Finding the strain along [001] under uniaxial stress at which GaInSbN (Pmc2_1) attains a target volume per atom

The question here is at which strain along [001] under uniaxial stress the volume per atom of GaInSbN (Pmc2_1) reaches 21.099 Å³, within 0.010 Å³. I answered it with r2SCAN calculations in the unnamed code. Only a fixed set of settings could be run, namely -2, -1, 0, +1 and +2 %.

I began at 0 %, which gave 21.216 Å³. It is known that stretching a crystal usually gives it more volume. Because the current value was too high, this pointed to -2 % as the next setting, and the run there gave 21.076 Å³. The results at -2 % and 0 % enclose the target. A run at -1 %, between them, gave 21.140 Å³. The search ended without a match. The target of 21.099 Å³ falls between the results for the neighbouring settings -2 % and -1 %, but both lie outside the tolerance. I report -2 % as the closest, at 21.076 Å³, and linear interpolation places the target near -1.6 %.